We want to find the thickness of a film with (010) faces at which InSe (Pnnm) has a work function of 4.564 eV, give or take 0.020 eV. The runs use PBE in SIESTA. We took the structures as relaxed with PBEsol and did not relax them again. Only the settings 5.5, 11.1, 16.6 and 22.1 Å can be computed, and the search is restricted to these values.

At 16.6 Å, the first calculation gives 4.181 eV.

The value is below the target. With only one point we cannot tell the direction, so we try 11.1 Å next and get 4.287 eV.

We need to go further in the same direction, and 5.5 Å gives 4.553 eV.

That is close enough to the target of 4.564 eV, and the search stops after three runs.